Finding a target volume per atom for CaCoNiGe2 (I-4m2) by varying the biaxial strain in the (001) plane

Here we search for the biaxial strain in the (001) plane that gives CaCoNiGe2 (I-4m2) a volume per atom of 15.88 Å³, with a tolerance of 0.02 Å³, by running PBEsol calculations in VASP. Runs are available at -3, -2, -1 and 0 % and at no other settings.

Starting at -3 %, the calculation returns 15.45 Å³.
The result is too low, and stretching a crystal usually gives it more volume. Following that, we choose -1 % for the next run and obtain 15.74 Å³.
Drawing a straight line through the last two results, we expect the target near 0.0 %. We run at 0 %, the closest setting we can use, and get 15.89 Å³.
We are now close enough to the target of 15.88 Å³, and the search is complete after three runs.